Here the pressure is varied until the volume per atom of Os (hcp) lies within 0.009 Å³ of 13.753 Å³. Every run uses PBEsol and the unnamed program. The calculations can be carried out only at the following settings: 0, 1.5, 3, 4.5 and 6 GPa.

We begin at 0 GPa and obtain 13.892 Å³. As the current value is too high and pressure lowers the volume per atom, the search moves to 1.5 GPa. This gives 13.844 Å³. A linear estimate from the last two runs puts the target at roughly 4.3 GPa. The nearest setting we can use is 4.5 GPa, and there the result is 13.752 Å³. This is within the tolerance, so the search stops here.